This entry determines, by PBE calculations in SIESTA, the share of W replaced by Mo at which YTaW4 (F-43m) attains a density of states near the Fermi level of 0.641 states/eV per atom within 0.008 states/eV per atom. The available settings are limited to 0, 25, 50, 75 and 100 %. No other settings can be run.

At 25 % the result is 0.513 states/eV per atom. Too low. To find the direction I need a second point, and at 50 % I obtain 0.552 states/eV per atom. The change was in the right direction but too small, so I take 100 % next and obtain 0.636 states/eV per atom. The result 0.636 states/eV per atom at 100 % lies close enough to 0.641 states/eV per atom, and I stop here, having made three runs.